This memo tracks a search on AlSb (zinc blende). The biaxial strain in the (110) plane is varied until the minimum direct gap is 1.45 eV within 0.01 eV. All runs use PBEsol in FLEUR. The input structures had already been relaxed using r2SCAN. Runs are possible at -1.5, -0.75, 0, +0.75 and +1.5 % only.

At -0.75 %, the first calculation gives 1.43 eV. That is too low. One run does not show which way to go, so a second run is made at 0 %. It gives 1.40 eV. By a straight line through the last two results, the target lies at about -1.25 %. Closest setting: -1.5 %. It gives 1.45 eV. The result is close enough to 1.45 eV. The search ends here, after three runs.